This brief records a search for the biaxial strain in the (001) plane that brings the mean nearest-neighbour distance of AlInSbN (Pm) to 2.2059 Å, to within 0.0009 Å, using PBE+D3(BJ) as implemented in VASP 6.6.1. Only the settings -0.8, 0, +0.8 and +1.6 % are accessible to the calculations.

A first calculation is made at 0 %, with the result 2.1992 Å. At this stage the result is too low. It is known that stretching a crystal usually moves its atoms apart. The search therefore moves to +0.8 %, where the value is 2.2033 Å. The straight line through the previous two results meets the target at about +1.31 %. Taking the nearest available setting, +1.6 %, the value obtained is 2.2077 Å. Although the target of 2.2059 Å lies between the results for the neighbouring settings +0.8 % and +1.6 %, neither is within the tolerance. The closest result belongs to +1.6 %, namely 2.2077 Å. By linear interpolation, the target would be reached at approximately +1.27 %.